# A search over sheets that contain hydrogen for a chosen energy above the bulk

Which of 9 sheets that contain hydrogen has an energy above the bulk of 0.465 J/m², give or take 0.030 J/m²? To answer this, we calculate the energy above the bulk of one candidate after another, using MACE-MPA-0+D3(BJ) in MACE.

From earlier calculations we know the layer spacing of each candidate, and these values are collected in the table that follows.

| candidate | form | layer spacing (Å) |
|---|---|---|
| CdH2O2 | 4 layers | 4.66 |
| CaH2O2 | 2 layers | 4.77 |
| AlHO2 | 2 layers | 5.99 |
| Li3AuH4O4 | 2 layers | 5.38 |
| SrH4O3 | 2 layers | 5.87 |
| MgH2O2 | 5 layers | 4.68 |
| As3H5O10 | 2 layers | 5.46 |
| MgZnH4O4 | 2 layers | 4.62 |
| ZnCdH4O4 | 2 layers | 4.59 |

Among sheets that contain hydrogen, earlier results show that the energy above the bulk is mostly higher when the layer spacing is larger, which gives us a sensible order in which to test the candidates.

The first candidate is ZnCdH4O4, and the calculation gives 0.418 J/m². Because the value is below the target, we look for a larger layer spacing and take CdH2O2 (4.66 Å). Its result is 0.475 J/m². This matches the target of 0.465 J/m², so the search stops after two runs.